Among 11 crystals that contain tungsten, we look for one with a volume per atom of 19.53 Å³, to within 0.20 Å³. Each candidate is calculated in turn with MACE-MPA-0+D3(BJ), using MACE 0.3.16.

Each candidate's mean atomic mass is known in advance. Here they are.

| candidate | structure | mean atomic mass (u) |
|---|---|---|
| W3SeS5 | Cm | 88 |
| W2SeS3 | Pm | 90 |
| WMoSe3S | Pm | 91 |
| WMo2Se3S3 | Cm | 79 |
| WMoTe2Se2 | P-6m2 | 115 |
| W4MoS10 | Cm | 77 |
| W2MoS6 | Cm | 73 |
| W4Te3S5 | Cm | 107 |
| W3MoTe8 | Pmm2 | 139 |
| RbNbWO6 | Imma | 51 |
| WMoS4 | Cm | 68 |

For crystals that contain tungsten, earlier results suggest that where the mean atomic mass is higher, the volume per atom is mostly larger as well. That points us toward the next candidate.

1. The first candidate is WMoTe2Se2, and its volume per atom comes out as 22.37 Å³.
2. Too high. The next candidate, W3SeS5, has a lower mean atomic mass of 88 u and gives 18.24 Å³.
3. From a linear estimate based on the last two results, the target lies at a mean atomic mass of about 96 u. The nearest remaining candidate, WMoSe3S with 91 u, gives 20.00 Å³.
4. We are above the target, so we move to a lower mean atomic mass and take W2SeS3 (90 u). The result is 18.28 Å³.

Let us take stock. The results so far, read together with the guiding rule, place the wanted mean atomic mass between 90 u and 91 u, with 19.53 Å³ as the aim. No candidate we have not yet tried falls inside that window, so the search stops here. The nearest we came was 20.00 Å³, for WMoSe3S.